**Finding the strain along [0001] under uniaxial stress that gives In2S3 (R-3c) a chosen minimum direct gap**

Our question concerns In2S3 (R-3c): which strain along [0001] under uniaxial stress yields a minimum direct gap of 1.987 eV within 0.005 eV? We proceed by running LMBJ calculations in VASP. We take the structures as relaxed with HSE06, a separate method from the one behind the tabulated values. Since calculations could be done at -0.75, 0, +0.75 and +1.5 % only, the question must be answered among these values.

At +0.75 %, the starting point, the result is 1.950 eV. We are below the target, but one result is not enough to fix the direction. A run at -0.75 % gives 2.015 eV. The linear estimate from the last two runs is about -0.10 %. The nearest setting we can use is 0 %, giving 1.984 eV. This is within the tolerance, so the search ends here.

Here, in the order they were made, are all the runs discussed above.

| strain (%) | minimum direct gap (eV) |
|---|---|
| 0.75 | 1.950 |
| -0.75 | 2.015 |
| 0 | 1.984 |